The aim is to find the share of Cl replaced by I at which the formation energy of CsAuCl3 (I4/mmm) reaches -1.034 eV/atom within 0.010 eV/atom. Each run uses PBEsol in GPAW. Only the settings 0, 33.3, 66.7, 83.3 and 100 % are available for calculation.

A first calculation at 83.3 % gives -0.941 eV/atom. This value is too high. One run does not show which way to move, so a second run is made at 66.7 %. It gives -0.974 eV/atom. Drawing a straight line through the last two runs gives about 37 %. At 33.3 %, the nearest available setting, the result is -1.037 eV/atom. The target is met within the tolerance. The search ends with this run.